Calculations with PBEsol in VASP are used to find at which biaxial strain in the (11-20) plane the volume per atom of ScZnInO4 (R3m) comes to 12.597 Å³, within 0.020 Å³. The choice of setting is limited to -1.6, -0.8, 0, +0.8 and +1.6 %.

At +1.6 %, the first run gives 12.809 Å³. The value so far is too high. Since stretching a crystal usually gives it more volume, the next setting is +0.8 %. It gives 12.704 Å³.

A straight line through the last two runs reaches the target at about −0.02 %. The nearest available setting is 0 %. It gives 12.602 Å³. That is close enough to 12.597 Å³. No further runs are needed.